Among 15 crystals of space group P1, one with a formation energy of -2.2618 eV/atom is sought. The tolerance is 0.1000 eV/atom. Candidates are calculated one after another with MACE-MPA-0 in MACE 0.3.16.

Previous calculations provide the volume per atom of all candidates. The table below lists them.

```
candidate,volume per atom (Å³)
Si3GeC2S2O2,16.63
ZrHfTi2O8,11.22
K4ZnCd3O6,18.40
ReWMo2As4P4,15.69
Al4Ga4Si3GeO20,11.81
Zr3HfTe2S2O4,16.82
ScAlGa4In2O12,11.89
Na2Ga2SiGe3O12,11.73
Y5In3O12,13.78
AlCd2AgTe4,34.50
MgCd2HgS4,25.69
NaAg3Ge2S6,23.85
Mg4SiGe3N8,12.56
In6Sb2As2PN,27.97
GeO2,20.21
```

Among crystals of space group P1, a larger volume per atom mostly goes with a higher formation energy. The search uses this to pick candidates.

A first calculation for Al4Ga4Si3GeO20 yields a formation energy of -2.6237 eV/atom. Too low a value calls for a larger volume per atom. The next candidate is ReWMo2As4P4, at 15.69 Å³. The result is -0.2508 eV/atom. A straight line through the last two results puts the target at a volume per atom of about 12.40 Å³. Among the remaining candidates, Mg4SiGe3N8 comes nearest, at 12.56 Å³. It gives -0.7158 eV/atom. Too high a value calls for a smaller volume per atom. The next candidate is ScAlGa4In2O12, at 11.89 Å³. The result is -2.1943 eV/atom. This is within the tolerance. This crystal is the one sought.